Goal: among 8 crystals that contain cobalt, find one with a degree of spin polarisation near the Fermi level of 73.64 % (tolerance 3.00 %). Each candidate is calculated separately in SIESTA at the LDA level. Relaxation of the structures was done separately, with r2SCAN, before the runs listed here.

Listed below is the mean atomic mass of every candidate, known in advance.

```json
[
  {"candidate": "CoNi6Pd (P4/mmm)", "mean atomic mass (u)": 64.7},
  {"candidate": "CoCu2SnSe4 (I-42m)", "mean atomic mass (u)": 77.6},
  {"candidate": "Co6NiPd (Pmm2)", "mean atomic mass (u)": 64.8},
  {"candidate": "CoCu3 (P6_3/mmc)", "mean atomic mass (u)": 62.4},
  {"candidate": "HfCoIrSi2 (Cmme)", "mean atomic mass (u)": 97.2},
  {"candidate": "CoCu2PbSe4 (I-42m)", "mean atomic mass (u)": 88.6},
  {"candidate": "HfCoPtSi2 (Cmme)", "mean atomic mass (u)": 97.7},
  {"candidate": "Al2Co3Ni2Cu3 (Pm)", "mean atomic mass (u)": 53.9}
]
```

For crystals that contain cobalt, earlier results link a higher mean atomic mass with a lower degree of spin polarisation near the Fermi level in most cases. Candidates are picked with this in mind. For CoCu2PbSe4, taken first, the degree of spin polarisation near the Fermi level is 27.42 %. The result lies below the target. The next candidate therefore has a lower mean atomic mass: CoNi6Pd, at 64.7 u, which gives 74.53 %. This crystal fits the target, and the search ends after two runs.